Worked example: finding the biaxial strain in the (100) plane at which TiSi2O6 (C2) reaches a chosen effective hole mass

Here is a search problem. For TiSi2O6 (C2), at which biaxial strain in the (100) plane does the effective hole mass come to 2.480 mₑ within 0.010 mₑ? The runs use PBEsol in VASP 6.6.1. For this exercise, a calculation can be done at -1, 0, +1 and +2 %, but not in between or beyond these values.

Our first try is at 0 %, and it comes out at 2.709 mₑ. We are above the target and need a second point to find the direction. At -1 %, the result is 2.783 mₑ. That moved us away from the target. We turn around and run +1 %, which gives 2.611 mₑ. A linear estimate from the last two runs puts the target at roughly +2.5 %. The nearest setting we can use is +2 %, which gives 2.487 mₑ. We are within the tolerance now, and the search stops.